Searching among crystals of four elements for a given mean nearest-neighbour distance

The goal is a crystal with a mean nearest-neighbour distance of 1.97 Å, within 0.03 Å, from among 11 crystals of four elements. Each candidate is computed separately using PBE in VASP 6.6.1. The candidates and their known mean atomic masses are listed here.

| candidate | structure | mean atomic mass (u) |
|---|---|---|
| Mg6Te3Se2S | Cm | 60 |
| Li4PdPtF12 | R-3m | 31 |
| VBi2SbO8 | I-4 | 60 |
| LaTlSeS | R3m | 114 |
| AlCuMo2S8 | P2 | 45 |
| HfPtSe2S2 | Imm2 | 99 |
| SrCaZr2O6 | Fm-3m | 41 |
| Zr2Ni2Si3Ge | Pm | 57 |
| Tl3AsSeS2 | Cm | 119 |
| Sr2MgIrO6 | Fm-3m | 49 |
| Mn4AlCuSe8 | F-43m | 67 |

In earlier results for crystals of four elements, the mean atomic mass and the mean nearest-neighbour distance mostly rise together: a higher mean atomic mass comes with a larger mean nearest-neighbour distance. The search uses this. Starting with Tl3AsSeS2, the result is 2.63 Å. A value above the target calls for a lower mean atomic mass. The choice is Zr2Ni2Si3Ge, whose mean atomic mass is 57 u, and its result is 2.47 Å. Since the value is too high, the search moves to a lower mean atomic mass. Li4PdPtF12, with 31 u, gives 1.97 Å. The search is complete. This crystal is the one that was looked for.